Biaxial strain in the (001) plane required for a target volume per atom in Ga3In5Se5S3 (Pm)

The target is a volume per atom of 26.78 Å³ for Ga3In5Se5S3 (Pm), within 0.05 Å³, and the setting to be found is the biaxial strain in the (001) plane. All runs use PBE+D3(BJ) in VASP 6.6.1. Calculations can be run only at the following settings: 0, +1, +2 and +3 %.

At 0 %, the first calculation gives 26.40 Å³. So far the result is too low. It is known that stretching a crystal usually gives it more volume, and this points to +2 % as the next setting. That run gives 27.08 Å³. A linear estimate from the last two runs puts the target at about +1.1 %. We run the nearest available setting, +1 %, and get 26.75 Å³. The value falls within the tolerance of the target, which completes the search in three runs.